We want to find which of 9 films with (100) faces has an electron affinity of 1.6 eV, within 0.1 eV. We calculate the electron affinity for one candidate at a time with rev-vdW-DF2 in CP2K. For the geometry, we rely on a prior relaxation with PBE.

Earlier calculations supply the band gap for all candidates, and I list them here.

```
candidate	crystal structure	film	band gap (eV)
Al2O3(100)	C2/m	11.6 Å	4.4
TlBiSeS(100)	C2/m	7.5 Å	0.9
BaClF(100)	P4/nmm	11.1 Å	4.7
YSc4N5(100)	C2/m	14.1 Å	0.3
Al2InP3(100)	Cmc2_1	6.0 Å	1.3
Al2In3Sb3As2(100)	Imm2	4.4 Å	1.0
Sr2ZrSnO6(100)	P4/mbm	5.8 Å	2.6
Si2Ge2SnC(100)	Imm2	3.8 Å	0.9
Si2Ge3Sn(100)	Pmn2_1	8.2 Å, H-capped	1.2
```

The choice follows a trend from earlier results. In films with (100) faces, the electron affinity is mostly smaller when the band gap is larger.

We begin the search with Al2In3Sb3As2(100). Its electron affinity comes out as 3.9 eV.

With the result above the target, we turn to a larger band gap. The candidate BaClF(100) has a band gap of 4.7 eV and gives 1.6 eV.

The result falls within the tolerance, so this is the crystal the search is after.